# Searching crystals that contain titanium for a wanted shear modulus

Goal: find a crystal among 9 crystals that contain titanium with a shear modulus of 47.2 GPa ± 4.0 GPa. Each candidate gets its own PET-OMat-S run in UPET.

We already have the formation energy for all candidates from earlier calculations:

```json
[
  {"candidate": "Hf5TiN6 (P2/m)", "formation energy (eV/atom)": -1.7960},
  {"candidate": "Ti2AlRu (Heusler)", "formation energy (eV/atom)": -0.4367},
  {"candidate": "Ti4CoNiCu2 (P2_1/m)", "formation energy (eV/atom)": -0.1990},
  {"candidate": "TiNbAl2Cu4 (P4/mmm)", "formation energy (eV/atom)": -0.2029},
  {"candidate": "Ti3TaSi4 (Pmmm)", "formation energy (eV/atom)": -0.4573},
  {"candidate": "HfTiCr2N4 (P2/m)", "formation energy (eV/atom)": -1.1217},
  {"candidate": "TiMoN (Imma)", "formation energy (eV/atom)": -0.8395},
  {"candidate": "TiNb2CN2 (I4/mmm)", "formation energy (eV/atom)": -1.0260},
  {"candidate": "Ti2Ta2Si3Ge (Pmm2)", "formation energy (eV/atom)": -0.3610}
]
```

Earlier results for crystals that contain titanium show that those with a higher formation energy mostly have a lower shear modulus. That guides which candidate to try. Candidate 1 is Ti3TaSi4, with a shear modulus of 52.6 GPa. That's too high, so next is a crystal with a higher formation energy: Ti2Ta2Si3Ge, at −0.3610 eV/atom. It gives 57.6 GPa. With Ti2Ta2Si3Ge, the result moved off target despite its formation energy. The search goes on. To bring the value down, a crystal with a higher formation energy is needed. TiNbAl2Cu4, with −0.2029 eV/atom, gives 47.4 GPa. This result fits, so this crystal is the answer and the search ends.